# Choice of pressure for a target elastic constant C11 of RbBr (rock salt)

The aim is to find the pressure at which the elastic constant C11 of RbBr (rock salt) reaches 59.9 GPa, within 4.0 GPa. Calculations with PET-OMAD-S in UPET 0.3.1 are used. Runs can be made at 0, 1.5, 3 and 4.5 GPa and at no other settings.

We start at 4.5 GPa and obtain 87.1 GPa. With the value of the first run too high at the extreme setting, the search can proceed in one direction only. It continues with 3 GPa, giving 70.0 GPa. A straight line through the two latest results meets the target near 2.1 GPa, so 1.5 GPa is run next. It gives 51.3 GPa. None of the available settings meets the target. The results for 1.5 GPa and 3 GPa, which are neighbours, enclose 59.9 GPa but both lie outside the tolerance. Of the two, 1.5 GPa is closer, with 51.3 GPa. Linear interpolation gives an estimate of about 2.2 GPa.